Goal: find the biaxial strain in the (0001) plane at which the mean nearest-neighbour distance of Ga5Co2Ru3 (R-3m) is 2.4982 Å, give or take 0.0040 Å. The calculations are done with PBE in CP2K. Only a fixed set of settings is available for runs, namely -1.5, 0, +1.5 and +3 %.

Our first run is at 0 %, with a result of 2.5168 Å. The value is too high, but one run does not show the direction. We try +1.5 % next and get 2.5067 Å. Drawing a straight line through the last two results puts the target near +2.8 %. We run the closest setting, +3 %, and get 2.4875 Å. So the target of 2.4982 Å is bracketed by two neighbouring settings, +1.5 % and +3 %, without either being close enough. The closest result is 2.5067 Å, for +1.5 %. A linear estimate between the two puts the crossing at about +2.2 %.